Screening crystals of three elements by band gap

We look for the crystal among 8 crystals of three elements whose band gap is 2.06 eV, within 0.10 eV, and calculate the band gap of one candidate at a time with r2SCANh in VASP. The crystal structures rest on a relaxation with PBEsol, carried out before the present calculations. The following table gives the known mean atomic mass of all candidates.

| candidate | mean atomic mass (u) |
|---|---|
| NaGaO2 (R-3m) | 31.18 |
| CdHgS2 (P-4m2) | 94.28 |
| AlInO3 (R3c) | 37.96 |
| LaInO3 (R-3c) | 60.35 |
| K5AgTe3 (P-62m) | 76.24 |
| CaCrO4 (I4_1/amd) | 26.01 |
| Ti3SnS8 (P-4) | 43.23 |
| YAl2N3 (P3m1) | 30.82 |

For crystals of three elements, earlier results link a higher mean atomic mass to a smaller band gap in most cases, and the search relies on this link.

First in line is Ti3SnS8, with a calculated band gap of 2.20 eV. To bring the result down, the next candidate is K5AgTe3, whose mean atomic mass of 76.24 u is higher. It gives 2.09 eV. This crystal fits the target of 2.06 eV, and the search concludes after two runs in total.